Our task is to find the biaxial strain in the (10-10) plane at which HfTiVN3 (P3m1) has a density of 8.88 g/cm³, within 0.02 g/cm³. We shall do this by running AM05 calculations in SIESTA. Runs are possible at -1.6, -0.8, 0, +0.8 and +1.6 %, and at no other settings in between or beyond these.

The first run, at -0.8 %, gives 9.13 g/cm³. At the moment the value is too high. It helps to recall that stretching a crystal usually lowers its density. Following this, we choose +0.8 %, and the result is 8.94 g/cm³.

A linear estimate from the last two runs points to about +1.31 %. The nearest setting we can use is +1.6 %, and it gives 8.85 g/cm³. The settings +0.8 % and +1.6 % are neighbours, and the target of 8.88 g/cm³ lies between their results, but neither result is within the tolerance. The closest is +1.6 %, with 8.85 g/cm³. A straight line between the two results would reach the target at about +1.33 %.